# Search among crystals of space group P4mm for a given density of states near the Fermi level

The aim is to find which of 14 crystals of space group P4mm has a density of states near the Fermi level of 0.38 states/eV per atom, within 0.02 states/eV per atom. The density of states near the Fermi level is calculated with HSE06 in the unnamed code, one candidate at a time. Before the calculations, each structure was relaxed with r2SCAN. Each candidate's mean atomic mass is already available, as listed below.

\begin{tabular}{lr}
\hline
candidate & mean atomic mass (u) \\
\hline
TiTaNbRu3 & 104.16 \\
HfTaNbRu3 & 125.93 \\
TaV2MoGe2 & 87.34 \\
TaAl3Ru2 & 77.34 \\
ZrTaV2Ge2 & 86.55 \\
HfTaV2Ge2 & 101.10 \\
TiTaAlW & 109.91 \\
Al3NiPtRu & 72.63 \\
Al3NiIrRu & 72.15 \\
TiAlWMo & 88.66 \\
TaAl3Ag2 & 79.61 \\
TaAl3Cu2 & 64.83 \\
TiTaV2Ge2 & 79.33 \\
ZrTaNbRu3 & 111.38 \\
\hline
\end{tabular}

The choice is guided by earlier results for crystals of space group P4mm: where the mean atomic mass is higher, the density of states near the Fermi level is mostly higher as well.

The search begins with TiTaV2Ge2, at 0.27 states/eV per atom. The result is too low. Next is TaV2MoGe2, whose mean atomic mass is higher (87.34 u), giving 0.54 states/eV per atom. Linear estimation from the last two results suggests a mean atomic mass near 82.59 u. Among the remaining crystals, TaAl3Ag2 with 79.61 u is closest and gives 0.40 states/eV per atom. The result is within tolerance, and the search ends with this crystal after three runs.